**Memo: which of the crystals of space group C2/m meets the wanted volume per atom**

This memo covers a search through 10 crystals of space group C2/m for a volume per atom of 28.847 Å³, with a tolerance of 0.700 Å³. I run LDA calculations in GPAW 26.7.0 on one candidate at a time. For each candidate I already have the mean atomic mass:

\begin{tabular}{lr}
\hline
candidate & mean atomic mass (u) \\
\hline
TiNbAl6 & 38 \\
Sn4Te2SeS & 105 \\
SiGeSn2O8 & 39 \\
CaMg2C3N6 & 17 \\
NbAl6Co & 39 \\
Na3Pb2 & 97 \\
Pb4Te2SeS & 149 \\
Zr5Te2Se2 & 97 \\
Ge4Te2SeS & 82 \\
MnCoNi2 & 58 \\
\hline
\end{tabular}

For crystals of space group C2/m, earlier results link a higher mean atomic mass to a larger volume per atom in most cases. That guided which candidate I took.

For TiNbAl6, the first candidate, I get 15.244 Å³. That is too low, so the next candidate should have a higher mean atomic mass. I chose Sn4Te2SeS, whose mean atomic mass is 105 u. It gives 26.967 Å³. Since the result is below the target, I picked a crystal with a higher mean atomic mass: Pb4Te2SeS, at 149 u. It gives 29.004 Å³. This crystal meets the criterion, so I stopped after three runs.